The aim is to identify, among 13 crystals of space group C2/m that contain oxygen, a crystal whose minimum direct gap is 3.02 eV within 0.20 eV. Calculations with PBE in Quantum ESPRESSO 7.5 are performed on one candidate at a time. The mean nearest-neighbour distances of the candidates are known from previous calculations and are given below.

\begin{tabular}{lr}
\hline
candidate & mean nearest-neighbour distance (Å) \\
\hline
Sr2ScTaO6 & 2.1158 \\
TiZn2SnO6 & 1.9561 \\
La4ZnPdO8 & 2.1575 \\
NaSc2CuO4 & 1.9880 \\
MgH4Cl2O2 & 1.3722 \\
ZrTiO4 & 1.9803 \\
ZrO2 & 2.0145 \\
Hf3SnO8 & 2.0921 \\
HfO2 & 2.0068 \\
NaSc2AuO4 & 2.0777 \\
Sr4NbBiO8 & 2.1896 \\
YAl3O6 & 1.8471 \\
Mg4HfSiO8 & 1.9147 \\
\hline
\end{tabular}

Prior results for crystals of space group C2/m that contain oxygen suggest that the minimum direct gap is mostly smaller where the mean nearest-neighbour distance is larger, and the search makes use of this relation.

The first calculation concerns Sr4NbBiO8 and yields a minimum direct gap of 1.20 eV. As the result is too low, Mg4HfSiO8 is chosen next, its mean nearest-neighbour distance of 1.9147 Å being smaller. It produces 3.46 eV. This result is too high, so a crystal with a larger mean nearest-neighbour distance is taken next: ZrTiO4, whose mean nearest-neighbour distance is 1.9803 Å. It gives 2.90 eV. This crystal is therefore the one sought, and the search concludes.